Which of the crystals that contain yttrium has the elastic constant C11 we want?

The question is which of 15 crystals that contain yttrium has an elastic constant C11 of 187.96 GPa, to within 10.00 GPa. To answer it, we calculate the elastic constant C11 candidate by candidate, using r2SCAN in the unnamed plane-wave code. Each candidate's formation energy is known from earlier calculations, as shown in this table:

| candidate | formation energy (eV/atom) |
|---|---|
| YGa3 (Cu3Au type) | -0.5479 |
| YPt3 (Cu3Au type) | -1.0674 |
| LaYAl2O6 (P4/mmm) | -3.5657 |
| YTiSn (P4/nmm) | -0.6192 |
| La4Y2O9 (R3) | -3.7102 |
| YScN2 (P4/mmm) | -1.9913 |
| YAlInN3 (P3m1) | -0.9181 |
| YNiBi (half-Heusler) | -0.7666 |
| YGaO3 (R32) | -2.8235 |
| LaY4N5 (R-3m) | -1.8584 |
| Y2InN3 (P-3m1) | -1.2979 |
| Y2Sc5InN8 (P4/mmm) | -1.7812 |
| YSc2N3 (P-3m1) | -2.0711 |
| YInO3 (R32) | -2.8046 |
| YSc3N (Pm-3m) | -0.5709 |

For crystals that contain yttrium, a higher formation energy mostly goes with a lower elastic constant C11, as earlier results show. That helps us decide which candidate to try.

We begin with LaY4N5, and the result is 304.60 GPa.

That is too high, so next we try a crystal with a higher formation energy: YTiSn, whose formation energy is -0.6192 eV/atom. It gives 119.13 GPa.

With a straight line through the last two results, the target should be at a formation energy of about -1.0791 eV/atom. Nearest to that among the rest is YPt3, at -1.0674 eV/atom, which gives 263.97 GPa.

If we draw a straight line through the last two results, the target falls at a formation energy of about -0.8322 eV/atom. The closest remaining candidate is YNiBi (-0.7666 eV/atom), which gives 181.60 GPa.

So this is the crystal we were looking for, and the search stops here after four runs.